Among crystals of space group Pm-3m: which crystal has the bulk modulus we need

We have 12 crystals of space group Pm-3m to choose from. We want one with a bulk modulus of 254 GPa, give or take 5 GPa. Each candidate is calculated in turn with PBEsol in VASP.

From earlier calculations, each candidate has a known mean nearest-neighbour distance. The table collects them.

| candidate | mean nearest-neighbour distance (Å) |
|---|---|
| Sn4SbAs3 | 2.911 |
| Na4HI3 | 3.120 |
| Li4BrCl3 | 2.580 |
| KNa3Br4 | 3.062 |
| KNa3I4 | 3.294 |
| Lu4O | 2.560 |
| BaCd3O4 | 2.469 |
| Ba3PbS4 | 3.130 |
| ZnCd3O4 | 2.312 |
| KNa3Cl4 | 2.905 |
| K4ICl3 | 3.250 |
| Ta4N | 2.302 |

We can lean on earlier results for crystals of space group Pm-3m. In those, crystals with a larger mean nearest-neighbour distance mostly had a lower bulk modulus. The choice follows this trend. The first candidate is Sn4SbAs3. Its bulk modulus comes out as 70 GPa. Too low. The next candidate should have a smaller mean nearest-neighbour distance. We choose Ta4N, whose mean nearest-neighbour distance is 2.302 Å, and get 257 GPa. So the search ends here, after two runs. This is the crystal we wanted.